To find a crystal among 13 crystals of space group P31m whose formation energy equals -0.5807 eV/atom within 0.0500 eV/atom, we calculated the formation energy candidate by candidate using PBE in ABINIT 10.8.3. The following table gives, for each candidate, the mean nearest-neighbour distance known from earlier calculations.

| candidate | mean nearest-neighbour distance (Å) |
|---|---|
| AlB5N6 | 1.5951 |
| Al3Ga2InAs6 | 2.4974 |
| Sc5AlN6 | 2.0615 |
| AlGa5N6 | 1.9414 |
| Al5InN6 | 1.9206 |
| Li3Al2GaO6 | 1.7959 |
| Al6PN5 | 1.9426 |
| Al5GaN6 | 1.9065 |
| Al6P5N | 2.1864 |
| Al3Ga2InN6 | 1.9392 |
| Al3Ga2InSb6 | 2.7046 |
| Al2GaB3P3N3 | 1.7791 |
| Al5InP6 | 2.3953 |

Since earlier results for crystals of space group P31m show that a higher formation energy is mostly found where the mean nearest-neighbour distance is larger, the search was directed accordingly.

The first candidate, Al3Ga2InN6, gives a formation energy of -0.7990 eV/atom.

The value falls short of the target, and we therefore selected Sc5AlN6, whose mean nearest-neighbour distance of 2.0615 Å is larger. Its calculation gives -1.6996 eV/atom.

The result for Sc5AlN6 did not follow the expected trend and moved away from the target, a reminder that the mean nearest-neighbour distance is not all that matters. The search went on from there. As the value lies below the target, the search continued with Al3Ga2InSb6, which has a larger mean nearest-neighbour distance of 2.7046 Å and gives -0.1486 eV/atom.

A straight line through the last two results puts the target at a mean nearest-neighbour distance of about 2.5254 Å. Of the candidates left, Al3Ga2InAs6 comes nearest, with 2.4974 Å. It gives -0.3883 eV/atom.

A straight line through the last two results puts the target at a mean nearest-neighbour distance of about 2.3311 Å. Of those left, Al5InP6 comes nearest (2.3953 Å), and it gives -0.5618 eV/atom.

This candidate is accordingly the crystal in question, which brought the search to an end.